Here is how I searched 9 crystals that contain yttrium for an effective electron mass of 0.35 mₑ, within 0.05 mₑ. The runs used PBE in VASP 6.6.1, one candidate at a time. I didn't relax the structures with the method used here. They had been relaxed with PBEsol beforehand. Here is the band gap of each candidate from earlier calculations.

<table>
<tr><th>candidate</th><th>band gap (eV)</th></tr>
<tr><td>La3YAl4O12 (Im-3m)</td><td>3.359</td></tr>
<tr><td>La2YScO6 (P2_1/c)</td><td>4.212</td></tr>
<tr><td>YSc2In2N5 (C2/m)</td><td>1.417</td></tr>
<tr><td>LaYAl2O6 (R32)</td><td>4.582</td></tr>
<tr><td>YAlGa2N4 (Pm)</td><td>1.336</td></tr>
<tr><td>YOF (R-3m)</td><td>5.063</td></tr>
<tr><td>Y3AlO6 (R3)</td><td>4.694</td></tr>
<tr><td>Y2ScInN4 (C2/m)</td><td>0.915</td></tr>
<tr><td>Y3ScGa4In4N12 (P3m1)</td><td>1.283</td></tr>
</table>

I chose by band gap. In earlier results for crystals that contain yttrium, crystals with a larger band gap mostly have a larger effective electron mass.

LaYAl2O6 came first, with a result of 1.28 mₑ. The result was above the target. So I went to a smaller band gap and chose YSc2In2N5 (1.417 eV). That gave 0.49 mₑ. The value was too high, so the next candidate needed a smaller band gap. Y2ScInN4 has 0.915 eV. Its result was 0.34 mₑ. That matches 0.35 mₑ within the tolerance. This is the one. It took three runs.